Which uniaxial strain along z gives Mo (bcc) a pressure of -2.7 GPa, within 0.3 GPa? We find out by calculation with r2SCAN in the unnamed code. Only the settings +0.5, +1, +1.5, +2, +2.5 and +3 % are open to us.

First run: at +0.5 %, the result is -1.3 GPa. At this point the value is too high. A known fact helps here: stretching a crystal lowers the pressure in it. It points the search toward +1 %. The value for +1 % is -2.6 GPa. This meets the target within the tolerance. The search took two runs.